To find which of 16 gallium vacancies has a defect formation energy of 5.7 eV within 0.2 eV, I calculated the candidates one by one using UPET 0.3.1 at the PET-OMat-S level.

Earlier calculations give the outward shift of the neighbours for every candidate, as shown below.

| candidate | crystal structure | defect | mean outward shift of neighbours (Å) |
|---|---|---|---|
| Ga2Se3 | Cc | Ga vacancy (site 2 of 2), cell of 29 atoms | -0.4 |
| GaAs | Cmc2_1 | Ga vacancy, +1% biaxial strain in the (10-10) plane, cell of 31 atoms | -0.2 |
| GaAuO2 | P6_3/mmc | Ga vacancy, cell of 31 atoms | 0.1 |
| Ga3AsP2 | I-4m2 | Ga vacancy (next to 2 As and 2 P), cell of 29 atoms | -0.2 |
| GaIn2Sb3 | P3m1 | Ga vacancy, cell of 23 atoms | -0.2 |
| AlGaSbAs | P3m1 | Ga vacancy, cell of 35 atoms | -0.2 |
| YGa2 | P6/mmm | Ga vacancy, cell of 23 atoms | -0.2 |
| Al3Ga5As8 | Cm | Ga vacancy (site 4 of 5), cell of 31 atoms | -0.1 |
| YGa2N3 | P3m1 | Ga vacancy (site 1 of 2), cell of 23 atoms | 0.3 |
| Ga2TeSe | – | Ga vacancy (next to 1 Ga and 3 Se), sheet, cell of 35 atoms | -0.6 |
| GaInAsN | P3m1 | Ga vacancy, cell of 35 atoms | 0.1 |
| La3Mg3Ga2Tl | P3 | Ga vacancy (next to 3 La and 6 Mg), cell of 26 atoms | 0.0 |
| AlGa3In2N6 | Cm | Ga vacancy (site 3 of 3), cell of 23 atoms | 0.2 |
| Sr2AlGa3Au4 | P-4m2 | Ga vacancy (5-fold site), cell of 29 atoms | -0.1 |
| AlGa2As3 | P3m1 | Ga vacancy (site 1 of 4), cell of 35 atoms | -0.2 |
| AlGa6InN8 | P-42m | Ga vacancy (site 2 of 3), cell of 31 atoms | 0.3 |

Earlier results for gallium vacancies show that those with a larger outward shift of the neighbours mostly have a higher defect formation energy, and I used this to guide the choice.

A first calculation for the Ga vacancy in GaIn2Sb3 gave 1.9 eV. As the result was below the target, the next candidate needed a larger outward shift of the neighbours. The Ga vacancy in AlGa3In2N6, with 0.2 Å, gave 6.9 eV. With the result too high, a smaller outward shift of the neighbours was called for, and the Ga vacancy in GaAuO2 (0.1 Å) came next, giving 5.8 eV. This crystal is the one that was sought, and the search ended after three runs.